For TaC (rock salt), the pressure is sought at which the lattice parameter a equals 4.4148 Å, with a tolerance of 0.0020 Å. The values are obtained from calculations with PBEsol in Quantum ESPRESSO 7.5. For this purpose, computations are limited to the values 0, 2, 4, 6 and 8 GPa.

At 0 GPa, the first run produces a value of 4.4389 Å. It is known that pressure usually shortens the lattice parameters. As the value at this stage is too high, the search proceeds to 2 GPa, which gives 4.4304 Å. Drawing a straight line through the two most recent runs gives an estimate of about 5.7 GPa. Of the available settings, 6 GPa lies nearest, and the run there gives 4.4141 Å. The result is therefore close enough to the target of 4.4148 Å, and the search ends after three runs.

For reference, the runs are tabulated below in the order of their execution.

```
pressure (GPa)   a (Å)
0               4.4389
2               4.4304
6               4.4141
```